### Searching crystals of space group Imma for a target density

Which of 8 crystals of space group Imma has a density of 8.2 g/cm³, within 0.3 g/cm³? The density is calculated with HSE06 in the unnamed plane-wave code, one candidate at a time.

For all candidates the mean atomic mass is known beforehand. The table below gives it.

| candidate | mean atomic mass (u) |
|---|---|
| WMoN | 97.93 |
| SrZrO3 | 45.37 |
| VIr2W | 154.81 |
| TiMoN | 52.61 |
| InRuPb | 141.03 |
| Y2Cu2SeSO2 | 55.99 |
| MgZrO3 | 32.71 |
| NbCrMo | 80.28 |

For crystals of space group Imma, previous results suggest a simple guide: where the mean atomic mass is higher, the density is mostly higher as well. The candidates are picked with this in mind. The first calculation, for WMoN, gives a density of 13.6 g/cm³. Because this is too high, we try SrZrO3, which has a lower mean atomic mass (45.37 u), and obtain 5.4 g/cm³. A linear estimate from the last two results places the target near a mean atomic mass of 63.32 u. The closest remaining candidate is Y2Cu2SeSO2, at 55.99 u. It gives 5.9 g/cm³. The result falls short, and the next choice is NbCrMo, whose mean atomic mass of 80.28 u is higher. It yields 8.7 g/cm³. No crystal was found. Taken together, the computed values and the search rule indicate that the wanted mean atomic mass lies between 55.99 u and 80.28 u. None of the candidates not yet computed falls there. Of the crystals computed, NbCrMo came closest, with 8.7 g/cm³.